## Finding the biaxial strain in the (001) plane at which NiSi (Pnma) reaches a target minimum optical phonon frequency

The minimum optical phonon frequency of NiSi (Pnma) should come to 143.02 cm⁻¹, within 0.40 cm⁻¹. Calculations in the unnamed code with PBE show at which biaxial strain in the (001) plane this happens. Runs are possible only at 0, +1, +2 and +3 %.

Starting at 0 %, the calculation returns 150.98 cm⁻¹.

The first run sits at an end of the available range, and its value is too high. This leaves settings on one side only. The next run uses +2 % and gives 149.16 cm⁻¹.

The result moves closer but still misses the target. A run further on, at +3 %, gives 142.89 cm⁻¹.

That is within the tolerance. The search ends after three runs.